**Searching crystals that contain selenium for a target effective electron mass**

Goal: among 9 crystals that contain selenium, one with an effective electron mass of 0.34 mₑ, within 0.01 mₑ. Candidates run one by one with vdW-DF-cx in VASP.

The table gives the band gap of each candidate, taken from earlier calculations.

| candidate | band gap (eV) |
|---|---|
| Na2Se3 (Cmc2_1) | 0.529 |
| NbAg3Se4 (P-43m) | 1.378 |
| Na2Se2S (Cmc2_1) | 0.638 |
| Al4TeSe2S (P3m1) | 0.588 |
| InSbSe3 (R3m) | 0.350 |
| GaInSe2 (P6_3mc) | 0.428 |
| NbAu3Se4 (P-43m) | 0.483 |
| Li2Se (antifluorite) | 2.953 |
| Ga4TeSe2S (P3m1) | 0.541 |

Among crystals that contain selenium, a larger band gap has mostly gone with a larger effective electron mass in earlier results. The choice follows this. Beginning with NbAu3Se4, the result is 0.19 mₑ. The result is too low, so Na2Se2S follows, its band gap larger at 0.638 eV. Result 0.36 mₑ. This is too high, so a crystal with a smaller band gap is taken next: Al4TeSe2S, whose band gap is 0.588 eV. It gives 0.46 mₑ. With Al4TeSe2S the result moved away from the target. So band gap is not all that counts, and the search continues. To bring the result down, Na2Se3 was tried, having a smaller band gap of 0.529 eV. It gives 0.34 mₑ. That meets the target. The search ends with this crystal after four runs.